The aim is to find, among 12 crystals that contain magnesium, a crystal whose band gap is 2.9 eV, to within 0.2 eV. Candidates are calculated one after the other using PBE+U in VASP 6.6.1. The crystal structures were relaxed with PBE before these calculations.

To guide the choice, the mean atomic mass is known for all candidates:

```
candidate	mean atomic mass (u)
MgH4BrClO2 (Cm)	19.52
MgCuO2 (Pmn2_1)	29.96
La2MgMoO6 (R-3)	49.41
MgZnO2 (Pmn2_1)	30.42
MgZnO2 (Cmmm)	30.42
MgZnSeS (P3m1)	50.18
Mg3Zn2O5 (R-3m)	28.37
MgMnSe2 (P-4m2)	59.30
La2MgCrO6 (R-3)	45.01
MgTi2ZnO6 (R3)	28.14
Mg2Cd3S5 (R3m)	54.61
La2MgTiO6 (R-3)	44.60
```

Earlier results for crystals that contain magnesium show that those with a higher mean atomic mass mostly have a smaller band gap, which helps guide the choice.

Starting with MgH4BrClO2, the calculation gives 4.4 eV. To bring the value down, a crystal with a higher mean atomic mass is needed. MgZnO2 (Pmn2_1), with a mean atomic mass of 30.42 u, gives 2.3 eV. From a straight line through the last two points, the target corresponds to a mean atomic mass of roughly 27.31 u. Among the remaining crystals, MgTi2ZnO6 with 28.14 u comes closest. It gives 3.9 eV. That is above the target. Next comes MgCuO2, with a higher mean atomic mass of 29.96 u, and it gives 1.3 eV. To bring the value up, a crystal with a lower mean atomic mass is needed. Mg3Zn2O5, with a mean atomic mass of 28.37 u, gives 2.8 eV. So this is the crystal in question, and the search stops after five runs.